The question was at which pressure the band gap of Si2GeSn3N8 (Cm) reaches 1.865 eV, to within 0.010 eV. I've tried to answer it with r2SCAN calculations in the unnamed code. Bear in mind that the only settings available for runs are 0, 2.5, 5 and 10 GPa.

Starting at 0 GPa, I obtained 1.604 eV. The opening run took the setting at one limit of the range and fell short. Every remaining candidate therefore lay on one side, and 5 GPa came next, giving 1.744 eV.

Going by a straight line through the two most recent runs, the target should lie near 9.3 GPa. I used the nearest available setting, 10 GPa, which gave 1.860 eV. That falls within the tolerance, so no further runs were needed.